Exercise: find the biaxial strain in the (0001) plane for which the minimum direct gap of InSe (P6_3/mmc) equals 0.386 eV to within 0.060 eV. We use LDA, as implemented in the unnamed code. Only the settings -4.5, -3, -1.5 and 0 % are available for the calculations.

We begin at 0 %. The result is 0.278 eV.
A first result below the target at the outermost setting leaves only one direction open. The search therefore turns to -1.5 % and finds 0.558 eV.
No available setting meets the tolerance. The target 0.386 eV falls between the results for -1.5 % and 0 %, which are neighbours. We report 0 % as the closest, giving 0.278 eV. Linear interpolation puts the target near -0.6 %.